Suppose an effective hole mass of 1.73 mₑ is required, within 0.05 mₑ. Which of 10 crystals that contain nitrogen provides it? We calculate candidates one at a time, using VASP 6.6.1 with SCAN. Structural relaxation was not part of these runs: it had been done before with PBEsol. For each candidate, the minimum direct gap from earlier calculations is listed here.

| candidate | structure | minimum direct gap (eV) |
|---|---|---|
| Al2GaN3 | P3m1 | 3.372 |
| YScN2 | R-3m | 1.034 |
| InAlN2 | Pmn2_1 | 1.448 |
| InBN2 | P3m1 | 1.025 |
| YSc3Ga3N7 | R3m | 1.500 |
| Li6AsN | P-6m2 | 1.702 |
| LiNO3 | R-3c | 3.850 |
| Zn3N2O8 | P2_1/c | 4.102 |
| YInN2 | R-3m | 2.396 |
| ScGaInN3 | P3m1 | 2.229 |

To guide the choice, we use a trend from earlier results for crystals that contain nitrogen: those with a larger minimum direct gap mostly have a larger effective hole mass.

Starting with YScN2, the calculation gives an effective hole mass of 0.37 mₑ.

As the value falls short of the target, the next candidate should have a larger minimum direct gap. This is ScGaInN3, at 2.229 eV, which gives 0.65 mₑ.

Too low, then. Next is Al2GaN3, whose minimum direct gap of 3.372 eV is larger, and it yields 0.72 mₑ.

To bring the value up, the next candidate has a larger minimum direct gap: Zn3N2O8 (4.102 eV). It returns 1.76 mₑ.

Here we have found the crystal in question, and no further run is needed.